# Screening films with (001) faces that contain oxygen for a chosen electron affinity

Among 11 films with (001) faces that contain oxygen, we seek one whose electron affinity is 3.698 eV, to within 0.100 eV. Each candidate is calculated in turn with HSE06@PBE, using GPAW 26.7.0. Before these calculations, the structures were relaxed with a different method, r2SCAN. Earlier work has established the band gap of all candidates. The values are as follows.

| candidate | crystal structure | film | band gap (eV) |
|---|---|---|---|
| HfO2(001) | P2_1/c | 5.2 Å | 6.103 |
| CaMoO4(001) | I4_1/a | 5.7 Å | 5.511 |
| BaWO4(001) | I4_1/a | 6.3 Å | 6.454 |
| BaO2(001) | I4/mmm | 13.7 Å | 3.994 |
| SrZrO3(001) | Pnma | 5.8 Å | 4.856 |
| SiGeO4(001) | P2/c | 7.0 Å | 4.800 |
| Al2Ga2GeO8(001) | C2/m | 22.9 Å | 3.371 |
| AgReO4(001) | I4_1/a | 11.3 Å | 3.723 |
| YNbO4(001) | P2/c | 10.5 Å | 5.556 |
| Y2HfO5(001) | Cmcm | 16.1 Å | 4.523 |
| BeO(001) | P4_2/mnm | 10.8 Å | 7.114 |

Since earlier results for films with (001) faces that contain oxygen show that a larger band gap mostly accompanies a smaller electron affinity, we let the band gap guide the choice.

Starting with YNbO4(001), we obtain 2.826 eV. Too low a value calls for a smaller band gap. The next candidate is SiGeO4(001), at 4.800 eV, and it yields 3.729 eV. This meets the requirement, and the search is complete after two runs.